**The elastic constant C44 of crystals of space group P6_3/mmc and the search for a target value**

In this section I try to find which of 11 crystals of space group P6_3/mmc has an elastic constant C44 of 16.69 GPa to within 4.00 GPa, calculating the elastic constant C44 of one candidate after another with PBE in VASP 6.6.1.

For each of the candidates, the formation energy had already been calculated previously, and the values are listed below.

```
candidate  formation energy (eV/atom)
LiBeBi                         0.0221
ScInO3                        -2.4998
AlInO3                        -2.2695
LiGaC                          0.2207
AlInTe3                       -0.1927
ScN                           -1.8164
GaAuO2                        -1.1605
Li3P                          -0.7200
RbLiS                         -1.1461
Na2LiSn                       -0.1744
NaLiS                         -1.1657
```

Previous results for crystals of space group P6_3/mmc reveal a tendency for a higher formation energy to accompany a lower elastic constant C44, and the candidates were chosen with this in mind. The search begins with AlInO3, for which the calculation gives 110.85 GPa. Because the last result is too high, AlInTe3 was taken next, as its formation energy of -0.1927 eV/atom is higher, and the calculation gives 18.49 GPa. This meets the target of 16.69 GPa within the tolerance, so the search ends with this crystal after two runs.